## Finding the pressure that gives CdGa2Se4 (I-4) the wanted density

Using PBEsol in the unnamed plane-wave code, we look for the pressure at which the density of CdGa2Se4 (I-4) equals 5.39 g/cm³ to within 0.03 g/cm³. Keep in mind that calculations are available only at 0, 0.9, 2.1, 4.5 and 9 GPa, so the answer has to be one of these settings.

The calculation at 2.1 GPa comes out at 5.61 g/cm³. So far the result is too high. Recall that pressure raises the density. Following that, we try 0 GPa next and obtain 5.33 g/cm³. With the target bracketed by 0 GPa and 2.1 GPa, we choose 0.9 GPa between them and get 5.46 g/cm³. Neither 0 GPa nor 0.9 GPa gives a result within the tolerance, although the target of 5.39 g/cm³ lies between them and they are adjacent settings. The closest result is the one for 0 GPa, namely 5.33 g/cm³. A straight-line estimate between the two places the target at about 0.42 GPa.